Among 10 crystals of space group P-6m2, we look for one with a Young's modulus of 173.7 GPa, within 10.0 GPa. The Young's modulus is calculated with PET-OMat-S using UPET 0.3.1, for one candidate after another. The following table shows the volume per atom of the candidates, as found in earlier calculations.

| candidate | volume per atom (Å³) |
|---|---|
| Fe7Ru | 10.8 |
| Sr2AgAuSb2 | 29.1 |
| In2Ag3Au3 | 18.9 |
| Ti6CrSiC4 | 12.1 |
| Mn3GaFe3Bi | 13.7 |
| Ti4GaBiC2 | 15.0 |
| TiTa2Nb2N5 | 10.8 |
| Zr3Hf2In | 23.1 |
| Ta2NbC3 | 13.3 |
| Ti2NbSiC2 | 12.5 |

Since earlier results for crystals of space group P-6m2 show that a larger volume per atom mostly goes with a lower Young's modulus, we can use the volume per atom to guide the choice.

Our first choice is Sr2AgAuSb2, and its Young's modulus turns out to be 63.1 GPa.

That is too low, so the next candidate should have a smaller volume per atom: Zr3Hf2In, at 23.1 Å³. It gives 112.1 GPa.

A straight line through the last two results puts the target at a volume per atom of about 15.6 Å³. Of the remaining candidates, Ti4GaBiC2 comes nearest, with 15.0 Å³, and gives 180.6 GPa.

With this result the search ends: this crystal is the one that was looked for.